Target: a volume per atom of 27.74 Å³ for Sn2Pb2Se3S (I4/mmm), within 0.05 Å³. Calculations with PBE in the unnamed code search over pressure. Only the settings 0, 0.5, 1, 1.5 and 2 GPa are available for runs.

The first run, at 0 GPa, gives 28.29 Å³. The value so far is too high. Since pressure lowers the volume per atom, the next run uses 0.5 GPa, which gives 28.01 Å³.

A linear estimate from the last two runs puts the target near 0.98 GPa. The closest setting, 1 GPa, yields 27.74 Å³. That meets the target of 27.74 Å³ within tolerance. The search stops here, after three runs.

Run log, in the order the calculations were made:

| pressure (GPa) | volume per atom (Å³) |
|---|---|
| 0 | 28.29 |
| 0.5 | 28.01 |
| 1 | 27.74 |